Using Quantum ESPRESSO 7.5 and PBEsol, a series of runs was performed on Au (fcc) to locate the share of Au replaced by Rh at which its transverse speed of sound equals 1.1 km/s within 0.1 km/s. Calculations are available only at 0, 25, 75 and 100 %.

A first calculation at 100 % gives a value of 3.7 km/s. The value from the first run, taken at an end of the range, was too high. Since the search cannot go further in that direction, it proceeds to 75 %, where the value is 2.6 km/s. A linear estimate from the last two results places the target near 41 %, so the next run is made at 25 %, yielding 1.4 km/s. The previous step approached the target without reaching it. A run further along, at 0 %, gives 1.1 km/s. This result is close enough to the target, within the stated tolerance, and the search ends at this point.